LaAgO2 (R-3m): adjusting the strain along [0001] under uniaxial stress to set the transverse strain

The question is at which strain along [0001] under uniaxial stress the transverse strain of LaAgO2 (R-3m) reaches -0.492 %, within 0.060 %. I answered it with PET-OMAD-S calculations in UPET. Runs are restricted to the following settings: -2, -1, +1 and +2 %.

A first calculation at +1 % returns -0.303 %. So far the value is too high. The next setting follows from the fact that a crystal that is stretched in one direction usually shrinks across it, which points to +2 %. Its result is -0.452 %. This is close enough to -0.492 %, and the search ends after two runs.